Using VASP with PBE, the formation energy is calculated for one of 11 crystals that contain aluminium after another, until one comes within 0.1000 eV/atom of -1.9068 eV/atom.

Earlier calculations already give the mean nearest-neighbour distance for every candidate, as listed here.

```
candidate       structure  mean nearest-neighbour distance (Å)
CaLiAlAu            F-43m                                 2.91
Al2Cu2TeSe3            C2                                 2.46
KYTaAlO6             P4mm                                 2.07
AlGa2In3N6           P3m1                                 2.01
KAlSiO4              P6_3                                 1.85
AlAgPtRu            F-43m                                 2.70
AlGaIn6P8              P1                                 2.48
Zn3Al2GaIn3O12         Cm                                 1.98
Al6GaSbAs6            R3m                                 2.49
NbAl2Ni             I-4m2                                 2.69
Al6CoPt             P-6m2                                 2.47
```

Among crystals that contain aluminium, a larger mean nearest-neighbour distance has mostly gone with a higher formation energy in earlier results. That is a useful guide for picking the next candidate.

The first crystal calculated is AlGaIn6P8. Its formation energy is -0.2820 eV/atom. Too high. Moving to a smaller mean nearest-neighbour distance, the next choice is Zn3Al2GaIn3O12 (1.98 Å), which yields -1.9042 eV/atom. That matches -1.9068 eV/atom within the tolerance, so this crystal is the one sought, found after two runs.